**Exercise: finding a target elastic constant C12 among crystals of two elements**

We search 10 crystals of two elements for an elastic constant C12 of 113 GPa, with a tolerance of 3 GPa, calculating one candidate at a time with HSE06 in the unnamed plane-wave code.

The table below lists the formation energy of every candidate, taken from earlier calculations.

```
candidate,structure,formation energy (eV/atom)
RhSn2,fluorite,-0.5419
SnO2,fluorite,-1.3786
CeO2,fluorite,-3.6893
CoGe2,fluorite,0.0487
Al2Co,antifluorite,-0.0788
PtSb,NiAs type,-0.5377
MgS,zinc blende,-1.5711
ThBi,CsCl type,-0.7118
NbMo,CsCl type,-0.1387
CoSi2,fluorite,-0.3244
```

Earlier results for crystals of two elements show that those with a higher formation energy mostly have a higher elastic constant C12, and we use this to guide the choice.

We start with CoSi2. Its elastic constant C12 is calculated to be 170 GPa. Too high. A lower formation energy should help, so MgS is next, with a formation energy of -1.5711 eV/atom. It gives 52 GPa. A linear estimate from the last two results suggests a formation energy of about -0.9266 eV/atom. Among those left, ThBi is nearest, with -0.7118 eV/atom. Its result is 63 GPa. Too low. A higher formation energy should help, so PtSb is next, with a formation energy of -0.5377 eV/atom. It gives 116 GPa. This is the crystal we were looking for, so the search stops here.